**Screening films with (11-20) faces for a target ionisation energy**

10 films with (11-20) faces are candidates. Goal: ionisation energy 5.898 eV within 0.060 eV. The ionisation energy of each is computed in turn with PBE in CP2K 2026.2. All crystal structures come from a prior relaxation with PBEsol.

For each candidate, the band gap is already available from earlier calculations. Values are listed below.

```
candidate          crystal structure                    film  band gap (eV)
AlAgS2(11-20)                   P3m1                  12.2 Å            1.5
LiCrPBr(11-20)                  P3m1                   5.3 Å            0.4
CaAlInO4(11-20)                  R3m                   8.5 Å            2.0
Cd5Te2SeS2(11-20)                R3m                   8.7 Å            1.4
AlInCu2O4(11-20)                R-3m                   7.7 Å            0.2
ScAl2InN4(11-20)                P3m1                   5.0 Å            1.2
Al2InAs3(11-20)                 P3m1                   6.2 Å            0.4
CsK3Tl2Br6(11-20)                  –  7 Å, Tl at the surface            3.4
Li2TaNbO6(11-20)                 R-3                   7.7 Å            2.8
SrAl2InSb(11-20)                P3m1                   4.5 Å            0.5
```

Earlier results for films with (11-20) faces show that those with a larger band gap mostly have a higher ionisation energy. This guides the choice of candidates.

The first candidate is LiCrPBr(11-20), with an ionisation energy of 4.751 eV.

That is too low. Next comes a crystal with a larger band gap: AlAgS2(11-20), at 1.5 eV. It gives 5.881 eV.

This is the crystal that was sought. The search ends.